We sought the pressure at which the lattice parameter a of Sr2TiSnO6 (P4/mmm) reaches 5.64 Å, within 0.01 Å, using PBE calculations in ABINIT. Runs can be carried out only at 0, 2, 4 and 8 GPa, with no intermediate settings.

Starting at 0 GPa, we obtain 5.68 Å. With the current value too high, the choice of the next setting follows from the fact that pressure usually shortens the lattice parameters. Accordingly, 2 GPa is calculated next and yields 5.66 Å. From a straight line through the last two points, the target should lie at roughly 4.0 GPa. The run at 4 GPa, the nearest setting available, yields 5.64 Å. The result lies close enough to 5.64 Å to fall within the tolerance, and no further runs are needed.